Using the unnamed code with PBEsol, we search for the biaxial strain in the plane normal to [001] at which the volume per atom of PtS2 (CdI2 type) equals 16.19 Å³, allowing 0.03 Å³. Runs can be performed at -2.5, -2, -1.5, -1, -0.5, 0, +1, +1.5, +2, +2.5 and +3 %, but not at any intermediate setting.

We start at 0 %, which gives 16.03 Å³. Given that stretching a crystal usually gives it more volume, we step from a result that is too low to +2 %. There we find 16.32 Å³.

By a linear estimate the target lies near +1.10 %. The nearest setting we can use is +1 %, which gives 16.17 Å³. This lies within the tolerance, which completes the search.